# Finding the strain along [001] under uniaxial stress that gives ZrPdSi2 (Pmn2_1) a chosen mean nearest-neighbour distance

The task here is to find the strain along [001] under uniaxial stress at which the mean nearest-neighbour distance of ZrPdSi2 (Pmn2_1) comes to 2.5645 Å, within 0.0006 Å. We answer it by calculation with PET-MAD-S 1.6 in UPET 0.3.1. For this question the available settings are -1, 0, +1 and +2 %, and the answer must be drawn from among them.

The first run, at 0 %, gives 2.5596 Å. The value is too low. Since one run alone does not show which way to go, we make a second at +2 %, which gives 2.5523 Å.

A straight line through the last two runs reaches the target at about -1.3 %. The nearest setting available is -1 %, which gives 2.5642 Å. This lies within the tolerance of the target, so the search ends after three runs.